Calculations with HSE06 in the unnamed code search 9 lead-doped crystals for a substitution energy of 8.7 eV, within 0.3 eV. One candidate is calculated at a time.

The change in volume per atom of every candidate is known from earlier calculations. It is listed in the following table.

```
candidate	crystal structure	defect	change in volume (%)
BaMg2Ge2	I4/mmm	Pb-doped, cell of 25 atoms	2.1
CaAl2O4	P2_1/m	Pb-doped, cell of 28 atoms	7.1
Sr4SnO6	R-3c	Pb-doped, cell of 44 atoms	0.9
Y5Si3	P6_3/mcm	Pb-doped, cell of 32 atoms	1.5
Cu3AsS4	Pmn2_1	Pb-doped, cell of 32 atoms	4.8
Al3Rh2Ru	P4/mmm	Pb-doped, cell of 24 atoms	3.3
SrTiO3	I4/mcm	Pb-doped, cell of 40 atoms	2.8
Zn2AlCuTe4	I-42m	Pb-doped, cell of 40 atoms	2.1
CuSn2Sb3	Cc	Pb-doped, cell of 36 atoms	0.5
```

In lead-doped crystals, the change in volume per atom and the substitution energy mostly rise together, as earlier results show. Those with a larger change in volume per atom thus tend to have a higher substitution energy. This guided the search.

Pb-doped Sr4SnO6 is calculated first. Its substitution energy comes out as 2.8 eV. This lies below the target. A larger change in volume per atom is needed. Pb-doped Cu3AsS4 has 4.8 % and gives 1.4 eV. The value for Pb-doped Cu3AsS4 moved away from the target, against expectation. The change in volume per atom is therefore not the whole story. The search goes on. I need a higher value, so I go to a crystal with a larger change in volume per atom. For Pb-doped CaAl2O4, with 7.1 %, I get 8.5 eV. This crystal is the one sought. The search needed three runs in total.